At which thickness of a hydrogen-capped film with (111) faces does the band gap of C (diamond) come to 3.5 eV, within 0.1 eV? This is determined here by calculations with HSE06, carried out in VASP 6.6.1. All crystals were first relaxed with PBEsol, and the calculations were then performed on the relaxed structures. Only the settings 4.1, 8.2, 12.3 and 16.4 Å were available for the runs.

We start at 16.4 Å, where the calculation yields 3.2 eV.
The opening run sat at one end of the available settings, and the value it produced was too low. The remaining candidates all lie on one side, so 12.3 Å comes next. Its result is 3.3 eV.
The direction was correct, but the step fell short. Continuing to 4.1 Å gives 3.9 eV.
With the target enclosed by the runs at 4.1 Å and 12.3 Å, the next calculation is placed at 8.2 Å, where the result is 3.5 eV.
Since this falls within the tolerance, the search is finished.

For reference, the runs described so far are listed below in the order of calculation.

| thickness (Å) | band gap (eV) |
|---|---|
| 16.4 | 3.2 |
| 12.3 | 3.3 |
| 4.1 | 3.9 |
| 8.2 | 3.5 |